12 crystals that contain carbon are candidates. Target mean nearest-neighbour distance: 2.16 Å, within 0.02 Å. Each is calculated in turn with LDA in GPAW. Each candidate with its known mean atomic mass:

| candidate | structure | mean atomic mass (u) |
|---|---|---|
| TaSi3Ge2C2 | P3m1 | 54.3 |
| Zr3Mo3C2N4 | P3m1 | 53.5 |
| SiC | R-3m | 20.0 |
| Si4GeC3 | P-43m | 27.6 |
| Ti6AlSnC2 | Fm-3m | 45.7 |
| TaSiC2 | R3m | 58.3 |
| NbC | Pm-3m | 52.5 |
| TaSi3C4 | P3m1 | 39.2 |
| TiCrCN | P4/mmm | 31.5 |
| NbW2CN2 | P-6m2 | 83.4 |
| HfTaCN | P4/mmm | 96.4 |
| Nb2Cr2SiC3 | P3m1 | 44.2 |

Earlier results for crystals that contain carbon show that those with a higher mean atomic mass mostly have a larger mean nearest-neighbour distance. This guides the choice.

1. Beginning with TaSi3Ge2C2, the result is 2.05 Å.
2. That is too low, so the next candidate has a higher mean atomic mass: TaSiC2, with 58.3 u. It gives 1.75 Å.
3. TaSiC2 moved away from the target, against the rule of thumb, so mean atomic mass is not all that counts. The search continues. To bring the value up, HfTaCN is chosen (mean atomic mass 96.4 u, higher). Result: 2.22 Å.
4. By a straight line through the last two points, the target lies near 91.5 u in mean atomic mass. NbW2CN2 (83.4 u) is nearest and gives 2.17 Å.

That meets the target. The search ends with this crystal after four runs.